## Screening crystals of the WC type by Grüneisen parameter

We search 11 crystals of the WC type for a Grüneisen parameter of 1.638, within 0.040. Candidates are calculated one by one with PET-OMAD-S in UPET 0.3.1. The table below shows the formation energy of each candidate, as found in earlier calculations.

| candidate | formation energy (eV/atom) |
|---|---|
| TiS | -1.66 |
| WC | -0.24 |
| CuPt | -0.14 |
| YTe | -1.40 |
| TaC | -0.25 |
| TaN | -1.36 |
| ZrTe | -0.99 |
| VN | -1.41 |
| IrRu | -0.02 |
| NbN | -1.35 |
| CuIr | 0.10 |

Earlier results for crystals of the WC type link the two properties: a higher formation energy usually means a larger Grüneisen parameter. We use this to choose. Starting with VN, we obtain 1.546. This lies below the target. We move to a higher formation energy and pick NbN (-1.35 eV/atom). It gives 1.654. So this crystal is the one. The search took two runs.